The question is which biaxial strain in the (010) plane gives TiWO5 (Amm2) a density of 5.650 g/cm³, within 0.020 g/cm³. It was answered by calculations with PBEsol+U in the unnamed plane-wave code. Bear in mind that we can only look at -1.2, 0, +1.2 and +2.4 %, since those are the settings for which runs can be done here.

Starting from -1.2 %, the first result is 5.804 g/cm³. The value so far is too high. Since stretching a crystal usually lowers its density, the next setting to try is 0 %, which gives 5.701 g/cm³. That moved toward the target without reaching it. Going further, to +2.4 %, gives 5.507 g/cm³. With the target bracketed by 0 % and +2.4 %, the next setting is +1.2 %, between them. The result is 5.603 g/cm³. The search ends without a match. Settings 0 % and +1.2 % sit next to each other and bracket the target of 5.650 g/cm³, yet both miss it by more than the tolerance. Of the two, +1.2 % comes closest at 5.603 g/cm³, and linear interpolation puts the target at roughly +0.6 %.